The aim is to identify which of 14 crystals that contain zinc has a formation energy of −0.9322 eV/atom, within 0.0600 eV/atom. The formation energy is calculated for one candidate at a time with PBE in VASP. The candidates and their previously known mean atomic masses are as follows.

| candidate | mean atomic mass (u) |
|---|---|
| MgZn6CdO8 (Cm) | 41 |
| LaZnAg (P-6m2) | 104 |
| ZnPtSe2 (P-3m1) | 105 |
| LaZnNiSi (Cmmm) | 73 |
| Zn5FePt6B3 (Cmcm) | 106 |
| MgZn (WC type) | 45 |
| Zn5Hg3Te8 (P3m1) | 122 |
| MgZn3SnO6 (R3m) | 40 |
| Mg2ZnCdSe4 (Pm) | 68 |
| Zn7SeS6 (R3m) | 52 |
| Mg5ZnO6 (Cmmm) | 24 |
| ZnAl3Co12 (P4/mmm) | 53 |
| Zn2Hg2Te3Se (Pmm2) | 124 |
| ZnCoO2 (Cm) | 39 |

For crystals that contain zinc, earlier results indicate that the formation energy is mostly higher where the mean atomic mass is higher. The candidates are chosen on this basis.

MgZn3SnO6 was calculated first and yielded −1.6244 eV/atom.

To bring the value up, the next pick had a higher mean atomic mass. It was LaZnNiSi, whose mean atomic mass was 73 u, and the result was −0.5877 eV/atom.

A linear estimate from the last two points places the target near a mean atomic mass of 62 u. The closest remaining candidate is Mg2ZnCdSe4, at 68 u, which yielded −0.9487 eV/atom.

The target of −0.9322 eV/atom is thereby met within the tolerance, and this crystal is identified as the one sought.